### Setting the Fermi velocity of WN (WC type) through the shear strain between [0001] and [1-100]

This section describes how I searched for the shear strain between [0001] and [1-100] at which the Fermi velocity of WN (WC type) equals 7.858 ×10⁵ m/s within 0.040 ×10⁵ m/s, with calculations at the HSE03 level in the unnamed plane-wave code. Only 0, +2.25, +4.5 and +6.75 % can be used as settings.

I started at 0 %, which gives 8.041 ×10⁵ m/s.

First run: an extreme setting, and the value is too high. There is nothing further out in that direction, so the search moves the other way. +2.25 % gives 7.870 ×10⁵ m/s. This is within the tolerance of the target, so I stopped the search here.